Matching a set formation energy within a group of crystals of four elements

The task is to find a crystal among 12 crystals of four elements whose formation energy is -0.9998 eV/atom. A deviation of 0.1000 eV/atom is allowed. We calculate one candidate after another with PBEsol in ABINIT.

Earlier calculations give the mean nearest-neighbour distance of every candidate. These values are listed below.

| candidate | structure | mean nearest-neighbour distance (Å) |
|---|---|---|
| Sc3GaIn2N6 | P2/m | 2.230 |
| TiSi2SnO8 | P3 | 1.701 |
| Y4HfTi3O14 | R-3m | 2.021 |
| Zr2SiGeO8 | Pm | 1.900 |
| AlB2Sb2As | P3m1 | 2.232 |
| YAl2InO6 | R32 | 1.943 |
| RbAu3PBr | P3m1 | 2.570 |
| HfGe2SnO8 | I-4m2 | 1.810 |
| AlGaInAs3 | P3m1 | 2.478 |
| TaNbIn2O8 | P2 | 1.957 |
| Sc2GaInO6 | R3 | 2.013 |
| Ba2ZnWO6 | Fm-3m | 2.131 |

Earlier data on crystals of four elements help here. In these, the formation energy is mostly higher where the mean nearest-neighbour distance is larger. This tells us which candidate to try.

The first candidate is TaNbIn2O8. Its formation energy comes out as -2.3634 eV/atom.

The result is below the target. The next candidate should have a larger mean nearest-neighbour distance. We take AlB2Sb2As, whose mean nearest-neighbour distance is 2.232 Å. It gives 0.1670 eV/atom.

Draw a straight line through the last two points. It meets the target at a mean nearest-neighbour distance of about 2.105 Å. We take Ba2ZnWO6, with 2.131 Å, which gives -2.5364 eV/atom.

A straight line through the last two results puts the target at a mean nearest-neighbour distance of about 2.188 Å. Of the remaining candidates, Sc3GaIn2N6 comes nearest, with 2.230 Å. It gives -0.9702 eV/atom.

This is the crystal we were looking for. The search stops here.